We search 14 crystals that contain tellurium for a mean nearest-neighbour distance of 2.56 Å, within 0.03 Å. Candidates are calculated one by one with r2SCAN in the unnamed code. The mean atomic mass of every candidate is known in advance. It is listed below.

| candidate | mean atomic mass (u) |
|---|---|
| Zn2Pb2Te3Se (Pmmm) | 125.87 |
| Mg3HgTe4 (P-43m) | 97.99 |
| Zn2Hg2TeSe3 (Pm) | 112.06 |
| NaSbTe2 (P4/mmm) | 99.99 |
| AlAuTe2 (I-42d) | 119.79 |
| Mg4Te3Se (P-4m2) | 69.87 |
| La2SbTe3 (P4/nmm) | 130.40 |
| MgZn5Te5S (P3m1) | 85.11 |
| ZnTeH4N2 (P2_1) | 28.13 |
| Cd3HgTe2Se2 (P3m1) | 118.87 |
| MgZn2Te3 (Imm2) | 89.64 |
| Zn2PbTe2Se (Cm) | 112.02 |
| Zn6Te3SeS2 (P31m) | 76.51 |
| ZnCuAgSiTe4 (I-4) | 96.91 |

In crystals that contain tellurium, a higher mean atomic mass tends to come with a larger mean nearest-neighbour distance. Earlier results show this, and it steers the next pick.

1. Starting with Zn2PbTe2Se, we obtain 2.64 Å.
2. The value is too high. Next comes Mg3HgTe4, whose mean atomic mass is lower, at 97.99 u. It gives 2.80 Å.
3. The result for Mg3HgTe4 went the wrong way. The mean atomic mass does not fully control the result. The search continues. Since the value is too high, the next candidate has a lower mean atomic mass. That is MgZn5Te5S, with 85.11 u. Its result is 2.58 Å.

The target was 2.56 Å, and this crystal meets it. We stop after three runs.